**Which of the crystals of three elements has the wanted bulk modulus**

The goal is to find, among 12 crystals of three elements, a crystal whose bulk modulus is 52 GPa to within 5 GPa. The bulk modulus was computed with PBEsol in CP2K, candidate by candidate. Here is the mean nearest-neighbour distance for each candidate, taken from earlier calculations:

```
candidate         structure  mean nearest-neighbour distance (Å)
VRuSb          half-Heusler                                 2.60
GeSnS2               P4/mmm                                 2.81
GaAlSb2                 R3m                                 2.68
FeNiSi4              P4/mmm                                 2.31
Al2GaN3                P3m1                                 1.91
Sn2SN                P4/mmm                                 2.71
LiZnAs         half-Heusler                                 2.56
YInN2                P4/mmm                                 2.39
SrNbO3     cubic perovskite                                 2.18
HfPtSi         half-Heusler                                 2.62
TiGaNi2             Heusler                                 2.52
TaCoSi         half-Heusler                                 2.41
```

The earlier results for crystals of three elements point to a trend: a larger mean nearest-neighbour distance mostly goes along with a lower bulk modulus. That's what guides the choice here.

Starting with SrNbO3, the calculated bulk modulus is 187 GPa.

Too high. Moving to a larger mean nearest-neighbour distance, the next candidate is GaAlSb2 (2.68 Å), which gives 50 GPa.

This crystal fits 52 GPa, which means the search is over after two runs.